### Searching crystals of three elements for a target minimum direct gap

The aim is to find, among 10 crystals of three elements, a crystal whose minimum direct gap is 2.2 eV within 0.1 eV. We use rSCAN in VASP 6.6.1 and calculate one candidate at a time. Here are the volumes per atom of the candidates, from calculations done before.

| candidate | structure | volume per atom (Å³) |
|---|---|---|
| Al3GaP4 | P-43m | 20.4 |
| AlGa2P3 | Imm2 | 20.3 |
| AlGaO3 | R3m | 9.6 |
| LiCdP | half-Heusler | 18.9 |
| Cs2CO3 | P6_3/mcm | 20.4 |
| Ga4SbAs3 | P-43m | 24.3 |
| Ga3AlAs4 | P-43m | 22.9 |
| Si2CO6 | C222 | 11.5 |
| SrIn2Se4 | Cccm | 29.8 |
| BaTiO3 | Amm2 | 13.1 |

Earlier work on crystals of three elements shows that their minimum direct gaps mostly fall as their volumes per atom grow, so the volume per atom of a candidate is a fair guide to its minimum direct gap.

The first candidate is Si2CO6, and its minimum direct gap comes out as 6.8 eV. Since the value is too high, we move to SrIn2Se4, which has a larger volume per atom (29.8 Å³). The result is 2.3 eV. The search ends here, since this crystal is the one sought.